Finding the biaxial strain in its plane at which Sn4TeSe3 (single layer) reaches a target ionisation energy

For Sn4TeSe3 (single layer), which biaxial strain in its plane brings the ionisation energy to 4.89 eV? We accept a result within 0.01 eV. Calculations are done with LDA, using GPAW. The crystal structures were relaxed beforehand with HSE06. Only 0, +0.75, +1.5 and +2.25 % can be used as settings.

First run: +0.75 %. Result: 4.72 eV. This is too low. One run does not show which way to go. So a second run is made at +1.5 %. It gives 4.82 eV. The last two runs define a straight line. It meets the target at roughly +2.02 %. At +2.25 %, the nearest setting, we get 4.90 eV. That is close enough to 4.89 eV. We stop here.